### Effective hole mass target across crystals that contain indium

Search across 13 crystals that contain indium. Target effective hole mass: 2.26 mₑ ± 0.09 mₑ. Each candidate is run with revTPSS in VASP 6.6.1. Before this step, each structure was relaxed with r2SCAN.

For each candidate, minimum direct gap is already known from earlier calculations:

<table>
<tr><th>candidate</th><th>structure</th><th>minimum direct gap (eV)</th></tr>
<tr><td>ScAlIn2N4</td><td>C2/m</td><td>1.831</td></tr>
<tr><td>Al2Ga3InAs6</td><td>Cm</td><td>0.722</td></tr>
<tr><td>In3AsP2</td><td>Imm2</td><td>0.364</td></tr>
<tr><td>Sc2AlIn2N5</td><td>R-3m</td><td>1.846</td></tr>
<tr><td>AlIn2SbP2</td><td>I-4m2</td><td>0.513</td></tr>
<tr><td>ScGa2InO6</td><td>P-3m1</td><td>2.441</td></tr>
<tr><td>Sc3AlInN5</td><td>Imm2</td><td>1.071</td></tr>
<tr><td>AlInCu2O4</td><td>P2/m</td><td>1.157</td></tr>
<tr><td>Al2Ga3InP6</td><td>Cm</td><td>1.451</td></tr>
<tr><td>InBr3</td><td>R-3c</td><td>1.340</td></tr>
<tr><td>Zr2InAgO6</td><td>I-42m</td><td>1.195</td></tr>
<tr><td>InCl3</td><td>R-3c</td><td>2.350</td></tr>
<tr><td>Ti2InAgO6</td><td>I-42m</td><td>1.487</td></tr>
</table>

Earlier results for crystals that contain indium show that a larger minimum direct gap mostly comes with a larger effective hole mass. This guides the choice of candidate.

Starting point ScAlIn2N4, result 0.46 mₑ. The result is below target, so ScGa2InO6, with a larger minimum direct gap of 2.441 eV, is next. It gives 2.29 mₑ. The result is close enough to 2.26 mₑ, so this crystal is the one. Search finished.